We looked for the biaxial strain in the (001) plane at which the density of YS (rock salt) comes to 4.735 g/cm³, give or take 0.010 g/cm³. All runs were done with r2SCAN in the unnamed plane-wave code. Keep in mind that results exist only at -1.6, -0.8, 0, +0.8 and +1.6 %.

Starting at 0 %, we get 4.763 g/cm³.

So far the result is too high. We know that stretching a crystal usually lowers its density, so the search moves to +0.8 %. That run gives 4.696 g/cm³. Neither 0 % nor +0.8 % gives a result within the tolerance, although the target of 4.735 g/cm³ lies between them and no setting sits in between. The best available is 0 %, which gives 4.763 g/cm³. Drawing a straight line between the two results, the target would be reached at roughly +0.33 %.